This section determines which biaxial strain in the (0001) plane brings the volume per atom of Zr4AlInN2 (P-6m2) to 16.65 Å³ within 0.04 Å³, using PET-OMAD-S in UPET 0.3.1. Calculations are available only at -2, -1, 0, +1 and +2 %.

The first run, at 0 %, gives 16.55 Å³. So far the value is too low. It is known that stretching a crystal usually gives it more volume. The next run accordingly used +2 % and obtained 16.95 Å³.

Because the target lies between the values at 0 % and +2 %, the search continues at +1 %, where the result is 16.76 Å³. No available setting meets the tolerance. The results for 0 % and +1 %, which are neighbours, bracket the target of 16.65 Å³ without reaching it. Of the two, 0 % comes closest at 16.55 Å³. Linear interpolation places the target at about +0.5 %.